We search for the biaxial strain in the (0001) plane that gives GaP (wurtzite) a volume per atom of 20.404 Å³ within 0.050 Å³. The volume per atom is calculated with r2SCAN in the unnamed plane-wave code. Only the settings -1.5, -0.75, 0, +0.75 and +1.5 % are available for calculation.

Starting at 0 %, the result is 20.253 Å³. The last result was too low. The relevant physical fact is that stretching a crystal usually gives it more volume. Accordingly, +1.5 % was chosen next. This run gave 20.762 Å³. The last two runs, joined by a straight line, point to about +0.44 %. The closest available setting, +0.75 %, gives 20.507 Å³. The results for 0 % and +0.75 % lie on either side of the target of 20.404 Å³. These two settings are neighbours in the available set. Both results miss the tolerance. The nearer one belongs to +0.75 % and equals 20.507 Å³. The target would be reached at about +0.45 % on a straight line between them.